Which of 12 crystals that contain nitrogen has a minimum direct gap of 1.72 eV, within 0.10 eV? The minimum direct gap is calculated with LAK in VASP 6.6.1, one candidate at a time. PBE+D3(BJ) was used beforehand to relax the crystal structures.

The mean atomic mass of each candidate is already known and is listed below.

```
candidate         mean atomic mass (u)
AgNO2 (Imm2)                      38.5
AlB5N6 (P-6m2)                    13.8
ZrSnN2Cl2 (C2/m)                  51.5
ScNbBr2N2 (Pmm2)                  54.3
LiInNCl (R3m)                     42.8
InAgNCl (R3m)                     68.0
AlB3N4 (Imm2)                     14.4
InB7P4N4 (Pmm2)                   23.2
AlB7N8 (Imm2)                     13.4
AlB5N6 (R32)                      13.8
AlB7P4N4 (Pmm2)                   17.7
AlBN2 (P-6m2)                     16.5
```

Earlier results for crystals that contain nitrogen show that those with a higher mean atomic mass mostly have a smaller minimum direct gap, and this guides the choice. The search begins with AlB3N4, which gives 3.44 eV. Since the result is too high, AgNO2 is chosen for its higher mean atomic mass (38.5 u). It gives 2.10 eV. Drawing a straight line through the last two results points to a mean atomic mass of about 45.3 u. LiInNCl, with 42.8 u, is nearest among those left and gives 1.75 eV. The search is complete, since this crystal's result is within the tolerance.